# Finding the biaxial strain in the (111) plane at which SrO (rock salt) reaches a target c-axis lattice thermal conductivity at 300 K

We look for the biaxial strain in the (111) plane that brings the c-axis lattice thermal conductivity at 300 K of SrO (rock salt) to 10.97 W/(m K) (tolerance 0.20 W/(m K)), using PBEsol in VASP. Runs are possible only at -1, -0.5, +0.5 and +1 %.

Starting at +1 %, the calculation returns 10.18 W/(m K). The opening run takes an extreme setting. Its value comes out too low, so only the settings on one side stay in play. Next is -0.5 %, which gives 13.00 W/(m K). A linear estimate places the target at about +0.58 %. Since +0.5 % is the nearest available setting, the next run uses it and gives 11.10 W/(m K). The value falls within the tolerance. No further run is needed.